The aim is to find, among 12 crystals of 5 elements, a crystal whose shear modulus is 59 GPa to within 2 GPa. The shear modulus was computed with PET-OMAD-S in UPET, one candidate at a time.

Earlier calculations give the volume per atom of every candidate. These values are collected in the table below.

```
candidate,volume per atom (Å³)
Sn4Pb4TeSe3S4 (I4/mmm),26.739
AlAgSiTe3Se (P1),28.180
Sr3Al6InCd2Sb3 (P31m),27.133
Zn2Cd2TeSeS2 (P-42_1m),24.763
ZnHgSnSe2S2 (C2),25.230
ZnCuAgSiS4 (I-4),18.823
LiZnPTeSe3 (P1),25.659
Cu2HgPbSeS3 (Cm),22.372
ScAlGaIn3N6 (Cm),13.680
Mg3Cd5Hg2Se8S2 (Pm),26.932
Zn2Cd3TeSeS3 (P1),24.581
Mg4ZrSi2SnN8 (P1),12.164
```

For crystals of 5 elements, earlier results indicate that the shear modulus is mostly lower where the volume per atom is larger. The choice of candidates follows this trend. A first calculation for Mg3Cd5Hg2Se8S2 gives 14 GPa. Since the result is too low, we moved to a smaller volume per atom and calculated ScAlGaIn3N6 (13.680 Å³), obtaining 59 GPa. This crystal satisfies the target of 59 GPa, which ends the search.